Here we search for the biaxial strain in the (10-10) plane at which the density of GaInCu2O4 (P-3m1) equals 5.998 g/cm³ to within 0.007 g/cm³, using PBE in the unnamed plane-wave code. Calculations are only available at the following settings: 0, +0.8, +1.6 and +2.4 %.

We start at 0 %, which gives 6.092 g/cm³. So far the result is too high. We know that stretching a crystal usually lowers its density, and that points the search toward +0.8 %. The run with +0.8 % gave 6.044 g/cm³. From a straight line through the two latest points, the target should lie near +1.57 %. At +1.6 %, the nearest available setting, we get 5.995 g/cm³. That is inside the tolerance for a target of 5.998 g/cm³, so we stop after three runs.

To keep things easy to follow, all runs are collected below in the order they were done.

| strain (%) | density (g/cm³) |
|---|---|
| 0 | 6.092 |
| 0.8 | 6.044 |
| 1.6 | 5.995 |